Screening crystals that contain zirconium for a target density of states near the Fermi level

Problem: find a crystal among 12 crystals that contain zirconium with a density of states near the Fermi level of 0.284 states/eV per atom, within 0.009 states/eV per atom. Method: calculate the density of states near the Fermi level with r2SCAN in GPAW 26.7.0, candidate by candidate. All crystal structures had first been relaxed with PBE+D3(BJ), and the calculations start from these. For all candidates, the mean atomic mass is known in advance:

```
candidate   structure  mean atomic mass (u)
ZrTeSe           P3m1                    99
ZrSnSe2S2          Pm                    72
ZrSe2        P6_3/mmc                    83
ZrSnTe4         P-3m1                   120
ZrHfTe2Se2       P2/m                   114
ZrGeSeS3         P3m1                    57
ZrWTe2S2        P-6m2                    99
ZrTe2       CdI2 type                   115
ZrHfTe2Se2         Pm                   114
ZrHfTiTe6        P3m1                   120
ZrHfNbS6         P3m1                    62
ZrTiP2Cl2        Pmm2                    45
```

Among crystals that contain zirconium, a higher mean atomic mass mostly goes with a higher density of states near the Fermi level, according to earlier results. We use this to choose the next candidate.

1. First, ZrTeSe is calculated. The result is 0.181 states/eV per atom.
2. Since the value is too low, we choose ZrSnTe4, whose mean atomic mass is higher, at 120 u. Its result is 0.287 states/eV per atom.

No further crystals need to be checked, since this one is within the tolerance of the target.